### Finding the thickness of a film with (001) faces that gives NiSi (P2_13) a wanted surface energy

We want the surface energy of NiSi (P2_13) to come to 0.900 J/m², within 0.004 J/m², by changing the thickness of a film with (001) faces. Calculations with r2SCAN in the unnamed code show when it does. The choice is limited to 6.7, 8.9, 11.2 and 13.4 Å, the only settings at which runs can be made.

We start at 13.4 Å and get 0.864 J/m². The first result, taken at an end of the range, was too low. That leaves settings on one side only, so we go on with 11.2 Å, which yields 0.875 J/m².

Closer, but not there yet, so the next run goes on to 6.7 Å: 0.950 J/m². The target lies between the results at 6.7 Å and 11.2 Å, so we try 8.9 Å, which lies between them. It gives 0.900 J/m². That is close enough to 0.900 J/m², so we stop.